HfSi2GeO8 (P3m1): finding the pressure that gives a chosen lattice parameter a

The task is to find the pressure that gives HfSi2GeO8 (P3m1) a lattice parameter a of 5.5017 Å, to within 0.0040 Å. The lattice parameter a is calculated with MACE-MPA-0 in MACE. The settings open to calculation are 0, 1.5, 3 and 4.5 GPa.

A first calculation at 0 GPa gives 5.5888 Å.

At this stage the value is too high. Because pressure usually shortens the lattice parameters, the search moves to 1.5 GPa. The result is 5.5590 Å.

A straight line through the last two runs reaches the target at about 4.4 GPa. The nearest available setting is 4.5 GPa, and it gives 5.5044 Å.

This meets the target of 5.5017 Å within the tolerance. The search stops after three runs.